**Candidates from crystals of space group Cmmm for a given formation energy**

Target: a formation energy of −1.15 eV/atom, within 0.10 eV/atom, for one of 11 crystals of space group Cmmm. Calculations are done one at a time with r2SCAN in VASP 6.6.1. From previous calculations, the mean nearest-neighbour distance of each candidate is listed below.

```
candidate     mean nearest-neighbour distance (Å)
ZrTiO4                                       1.99
Hf3GeO8                                      2.12
TiAl6Mo                                      2.68
Zr2SnPb3O9                                   2.18
Si2SnPbO8                                    1.84
WMo2O9                                       1.90
Ta3WSe8                                      2.52
Ba2SrZr2SnO9                                 2.24
Ba3Co                                        3.00
TaWMo4                                       2.72
La4PdO8                                      2.14
```

Earlier results for crystals of space group Cmmm show that those with a larger mean nearest-neighbour distance mostly have a higher formation energy. This guides the choice.

1. First candidate: TaWMo4, with a formation energy of −0.05 eV/atom.
2. To bring the value down, Ba2SrZr2SnO9 is chosen (mean nearest-neighbour distance 2.24 Å, smaller). Result: −3.27 eV/atom.
3. By a straight-line estimate the target lies at a mean nearest-neighbour distance of about 2.56 Å. Next is Ta3WSe8 (2.52 Å), the closest left: −0.56 eV/atom.

After three runs, still no crystal found. Target: −1.15 eV/atom. Going by the results and the search rule, the mean nearest-neighbour distance of the wanted crystal should lie between 2.24 Å and 2.52 Å. None of the remaining candidates lies there. The nearest result was that of Ta3WSe8, −0.56 eV/atom.